## The ionisation energy of films that contain sulfur: a targeted screening

The ionisation energy of 12 films that contain sulfur is to be calculated with PBEsol in VASP, one candidate at a time, until one meets 4.80 eV within 0.06 eV.

The band gap of each candidate is known from earlier calculations and is listed in the following table.

| candidate | crystal structure | film | band gap (eV) |
|---|---|---|---|
| K2S3(100) | Cmc2_1 | 14.3 Å | 1.3 |
| BaSeS3(100) | P2_1/m | 10.9 Å | 1.1 |
| Zn5TeS4(100) | I-4m2 | 5.9 Å | 1.3 |
| GaAgSeS(010) | Cc | 4.1 Å | 2.3 |
| Be4CdSe2S3(11-20) | R3m | 3.6 Å | 3.2 |
| PdPtS2(110) | Pmm2 | 9.0 Å | 0.2 |
| Mg3Se2S(100) | I-4m2 | 8.3 Å | 2.8 |
| AgBiS2(11-20) | R-3m | 4.1 Å | 2.2 |
| GaInS3(010) | Cc | 10.0 Å | 0.6 |
| LaCuSO(100) | P4/nmm | 5.9 Å | 0.9 |
| Mg3HgTe3S(11-20) | P3m1 | 4.5 Å | 2.4 |
| LiScS2(11-20) | P-6m2 | 8.7 Å | 1.5 |

Previous results for films that contain sulfur suggest that their ionisation energy mostly rises with the band gap, being higher where the band gap is larger. This relation guided which candidates were tried.

1. For the first candidate, Mg3Se2S(100), the calculation gives 6.28 eV.
2. With the result too high, the search moves to BaSeS3(100), whose band gap of 1.1 eV is smaller, and obtains 4.84 eV.

Its value matches the target of 4.80 eV within the tolerance, so this crystal is the one the search was looking for.